We looked for the pressure at which HfTiN2 (P4/mmm) has a lattice parameter c of 4.343 Å, to within 0.001 Å, using PBEsol in VASP. Only the settings 0, 2, 4 and 6 GPa were available for the runs.

The search began at 0 GPa. The result was 4.362 Å. Because pressure usually shortens the lattice parameters and the last result was too high, the next setting followed directly: 2 GPa. Its run gave 4.353 Å.

The last two runs, joined by a straight line, pointed to about 4.2 GPa. The next run was at 4 GPa, the nearest available setting, and gave 4.343 Å. That result met the target of 4.343 Å, and no further runs were made.

Below, the runs described so far are listed in the order they were carried out.

```
pressure (GPa)	c (Å)
0	4.362
2	4.353
4	4.343
```